We search 13 crystals of three elements for a maximum zone-centre phonon frequency without LO shift of 145 cm⁻¹, within 30 cm⁻¹, calculating one candidate at a time with LDA in CP2K. For reference, the table lists the bulk modulus of each candidate, taken from earlier calculations.

| candidate | bulk modulus (GPa) |
|---|---|
| BAsO4 (I-4) | 56.93 |
| ScNO4 (I4_1/amd) | 157.15 |
| GaIn3Sb4 (P-43m) | 48.52 |
| Ga2SbAs (P-4m2) | 62.90 |
| CdGeAs2 (I-42d) | 64.88 |
| Cs2SnI6 (Fm-3m) | 17.01 |
| GeSnTe2 (Pm) | 39.30 |
| In3As2P (I-4m2) | 62.92 |
| ScInO3 (R3c) | 188.95 |
| Al4SbAs3 (Pmm2) | 68.91 |
| Ti2Se3S (P3m1) | 46.85 |
| Al4Sb3As (R3m) | 59.59 |
| ZrMoN2 (P-6m2) | 325.82 |

For crystals of three elements, earlier results indicate that the bulk modulus and the maximum zone-centre phonon frequency without LO shift mostly rise together, with a higher bulk modulus going with a higher maximum zone-centre phonon frequency without LO shift. We let this guide the search.

For the first candidate, In3As2P, the calculation gives 307 cm⁻¹.

Since the result is above the target, we turn to a crystal with a lower bulk modulus, namely Cs2SnI6 (17.01 GPa). It gives 159 cm⁻¹.

This is the crystal we were looking for, so the search ends here after two runs.